Finding the thickness of a film with (110) faces that gives TaC (rock salt) a chosen mean nearest-neighbour distance

The question is at which thickness of a film with (110) faces the mean nearest-neighbour distance of TaC (rock salt) reaches 2.1269 Å, within 0.0030 Å. Calculations with PBEsol in GPAW 26.7.0 answer it. The calculations cover only the settings 6.3, 9.4, 12.6 and 15.7 Å.

At 12.6 Å, the first run gives 2.1686 Å. This lies above the target. To find the direction, a second run is made at 6.3 Å. The result is 2.1271 Å. This is within the tolerance. The search ends here.